Finding a match for a given Fermi velocity in crystals with the Heusler structure

Task: find which of 14 crystals with the Heusler structure has a Fermi velocity of 3.1 ×10⁵ m/s, within 0.3 ×10⁵ m/s. The Fermi velocity is calculated for one candidate at a time, with LDA in VASP 6.6.1.

The table lists the volume per atom for each candidate, from earlier calculations.

```
candidate	volume per atom (Å³)
Ni2AgSn	13.71
LaInCu2	18.84
MnCrGa2	12.34
FeCo2Si	10.34
CuPd2Sn	14.75
VAlOs2	13.20
Al2NiRu	12.18
Li2AlAg	14.06
MnGa2Ni	11.53
Ti2MnCr	12.60
TiNi2Pt	12.36
Ni2AuSn	13.88
Ni2CuSn	12.46
Li2AuBi	16.86
```

Earlier results on crystals with the Heusler structure are used here. In that group, the Fermi velocity is mostly higher where the volume per atom is larger.

First candidate: TiNi2Pt. Its Fermi velocity is 2.7 ×10⁵ m/s. The result is below target. We move to a larger volume per atom and pick Ti2MnCr (12.60 Å³). Result: 3.4 ×10⁵ m/s. The target was 3.1 ×10⁵ m/s. This crystal meets it, so the search stops.